Calculations with PBEsol in the unnamed code locate the share of S replaced by Te that brings the gap between filled and empty levels of ZnS (wurtzite) to 2.218 eV, within 0.100 eV. Values exist only at 0, 5.56, 12.5 and 25 %, with no intermediate settings.

The search starts at 5.56 %, with 1.911 eV. The result falls short of the target, and a single run fixes no direction, so a trial at 12.5 % is made, giving 1.517 eV. A linear estimate places the target at about 0.2 %. The run at the nearest setting, 0 %, yields 2.155 eV. This meets the target within the tolerance and concludes the search.